### Finding the strain along the line at right angles to a shortest lattice vector under uniaxial stress that gives CaCl2 (single layer) the ionisation energy I want

Which strain along the line at right angles to a shortest lattice vector under uniaxial stress brings the ionisation energy of CaCl2 (single layer) to 9.212 eV, within 0.006 eV, can be answered with HSE06@PBE calculations in GPAW 26.7.0, and that is what was done here. The geometries used here come from an earlier relaxation with PBEsol. The choice is restricted to -3, -1.5, 0, +1.5 and +3 %, since those are the only settings at which runs can be made.

The first run, at 0 %, gives 9.185 eV. The value is below the target. With only one run there is no way to know which direction helps, so a second calculation at −3 % follows and yields 9.228 eV. A linear estimate from the last two results points to roughly −1.9 %. Running at −1.5 %, the nearest setting to that, gives 9.211 eV. That falls within the tolerance, so no further runs are needed.

Here is the full list of runs, in the same order as I went through them above.

| strain (%) | ionisation energy (eV) |
|---|---|
| 0 | 9.185 |
| −3 | 9.228 |
| −1.5 | 9.211 |